Among 13 films that contain carbon, we seek one whose ionisation energy equals 4.71 eV within 0.06 eV. The ionisation energy is computed with PBEsol in the unnamed code, for a single candidate per run. We begin from values obtained in earlier calculations. The mean nearest-neighbour distance of each candidate is shown below.

| candidate | crystal structure | film | mean nearest-neighbour distance (Å) |
|---|---|---|---|
| W2CO(11-20) | P3m1 | 7.3 Å | 2.01 |
| Mg2C(110) | antifluorite | 15.3 Å | 2.30 |
| Si3GeC(010) | Cm | 7.1 Å | 2.01 |
| Na5LiC6(010) | Imm2 | 12.1 Å | 1.87 |
| Ga2CO(11-20) | R3m | 6.6 Å | 1.91 |
| CdCN2(11-20) | R-3m | 12.3 Å | 1.49 |
| Si2Ge4Sn3C(100) | Imm2 | 4.0 Å | 2.29 |
| Hf2CN4(11-20) | P-3m1 | 7.0 Å | 1.69 |
| ScGa3C3(11-20) | P-6m2 | 8.6 Å | 2.00 |
| ZnCN2(110) | I-42d | 12.4 Å | 1.40 |
| HfSiC2(11-20) | – | 10 Å, Hf at the surface | 1.93 |
| Si2GeSnC2(100) | I-4m2 | 3.5 Å | 1.96 |
| WMoSi2C4(11-20) | P3m1 | 4.6 Å | 1.87 |

Previous results for films that contain carbon suggest a rule we can use here: a larger mean nearest-neighbour distance mostly comes with a lower ionisation energy. We pick candidates accordingly.

1. Run 1: ZnCN2(110), which gives 6.15 eV.
2. Too high. The next candidate should have a larger mean nearest-neighbour distance, so we take Si2GeSnC2(100), whose mean nearest-neighbour distance is 1.96 Å. Result: 3.83 eV.
3. The last two results, on a straight line, point to a mean nearest-neighbour distance of roughly 1.75 Å. Among those left, Hf2CN4(11-20) is closest (1.69 Å). Result: 5.05 eV.
4. Since we are above the target, we move to a larger mean nearest-neighbour distance. Na5LiC6(010), at 1.87 Å, gives 4.69 eV.

Hence this crystal is the one we set out to find, and the search ends.